## Pressure as a control parameter for the transverse speed of sound of NiSi2 (fluorite)

Calculations with PET-OMAD-S in UPET are used to locate the pressure at which NiSi2 (fluorite) has a transverse speed of sound of 3.312 km/s, within 0.009 km/s. Calculations are available only at 0, 4, 8, 12 and 16 GPa.

A first calculation at 0 GPa yields 3.188 km/s. A value that is too low at the extreme setting of the range leaves only one direction open. The search continued with 4 GPa and obtained 3.312 km/s. The value falls within the tolerance, which ends the search after two runs.